I want to find the biaxial strain in the (010) plane at which the volume per atom of W3MoSi8 (P2/m) reaches 13.38 Å³, within 0.07 Å³, using PBEsol calculations in GPAW. For this, I am restricted to runs at -3, -1.5, 0, +1.5 and +3 %.

I started at +1.5 % and got 13.72 Å³. The current value is too high, and stretching a crystal usually gives it more volume. That points me to -1.5 %, which came out at 13.06 Å³. The last two runs, joined by a straight line, point to about 0.0 %. The closest I can take is 0 %, which gives 13.39 Å³. This is within tolerance, so the search ends after three runs.

For the record, these are all the runs in the order they were made.

| strain (%) | volume per atom (Å³) |
|---|---|
| 1.5 | 13.72 |
| -1.5 | 13.06 |
| 0 | 13.39 |